A search of silicon vacancies by defect formation energy

Among 12 silicon vacancies, I searched for one with a defect formation energy of 1.3 eV, within 0.2 eV. The calculations used PBE in the unnamed code, one candidate per run. Earlier calculations give the outward shift of the neighbours of each candidate. Here they are:

```
candidate   crystal structure                                                      defect  mean outward shift of neighbours (Å)
Si2GeSnC2                P3m1                 Si vacancy (next to 4 Ge), cell of 35 atoms                                 -0.40
Si5Ge3Sn6                  Cm        Si vacancy (next to 1 Ge and 3 Si), cell of 27 atoms                                 -0.54
SiGe3                    R-3m                                Si vacancy, cell of 71 atoms                                 -0.23
ZrTiSi4                  F222  Si vacancy (next to 9 Si, 2 Ti and 3 Zr), cell of 35 atoms                                 -0.01
MoSi3C4                    Cm                  Si vacancy (site 3 of 6), cell of 31 atoms                                  0.17
Ti3MoSi8                 Imm2  Si vacancy (next to 2 Mo, 4 Si and 2 Ti), cell of 35 atoms                                 -0.02
Ni2Si            antifluorite                                Si vacancy, cell of 23 atoms                                 -0.06
CoNiSi4                  R-3m        Si vacancy (next to 1 Co and 3 Ni), cell of 35 atoms                                 -0.05
V3Co2NiSi3               P3m1        Si vacancy (next to 1 Co and 3 Ni), cell of 35 atoms                                  0.05
NbReSi                  P-62m                  Si vacancy (6-fold site), cell of 26 atoms                                 -0.09
MoSi2                  P6_222                                Si vacancy, cell of 26 atoms                                 -0.05
Mg2SiO4                spinel                                Si vacancy, cell of 55 atoms                                  0.34
```

The choice was guided by earlier results for silicon vacancies. In those, a larger outward shift of the neighbours mostly came with a higher defect formation energy.

I started with the Si vacancy in MoSi2, which gives 1.7 eV. The result is above the target. I moved to a crystal with a smaller outward shift of the neighbours, the Si vacancy in NbReSi with -0.09 Å. It comes out at 1.5 eV. This is the one. The search among the crystals stops here.